Matching a target band gap within a set of crystals of three elements

We searched 12 crystals of three elements for a band gap of 3.7 eV (within 0.2 eV). The band gap of each candidate was computed in turn with PBEsol+D3(BJ)-ATM in the unnamed code. The following table collects the formation energy for each candidate, as obtained in earlier calculations.

```
candidate  structure  formation energy (eV/atom)
Hf3SnO8           P2                     -3.1013
Ga3AsP2         P3m1                     -0.3375
YAlO3           Imma                     -3.4784
TaMo3S8        P-6m2                     -1.1150
ZrGeO4         I-4m2                     -2.5238
SiCO4           Cmmm                     -1.0665
GaInS2         P-6m2                     -0.6398
WSeS             R3m                     -0.8055
NbMo3S8        P-6m2                     -1.1140
YAlO3         I4/mcm                     -3.4584
GaInTe2        P-6m2                     -0.2237
YAlO3           R-3c                     -3.4766
```

For crystals of three elements, earlier results indicate that the band gap is mostly smaller where the formation energy is higher. We rely on this when choosing candidates. Calculating GaInS2 first, we find a band gap of 1.1 eV. Being below the target, this calls for a candidate with a lower formation energy. Hf3SnO8, at -3.1013 eV/atom, gives 3.9 eV. This meets the target of 3.7 eV within the tolerance, so the search ends with this crystal.